Target: a mean nearest-neighbour distance of 2.40 Å for Ga3AlAs4 (Amm2), within 0.01 Å. Setting: pressure. Method: PBE in VASP 6.6.1. Calculations are available only at 0, 2, 4, 6 and 8 GPa.

At 0 GPa, the result is 2.48 Å. So far the value is too high. The next setting is 2 GPa, chosen because pressure usually brings the atoms closer together. It gives 2.46 Å. A straight line through the last two points meets the target near 8.0 GPa. We take 8 GPa, the nearest setting, which gives 2.40 Å. It matches the target of 2.40 Å within the tolerance. No further runs are needed.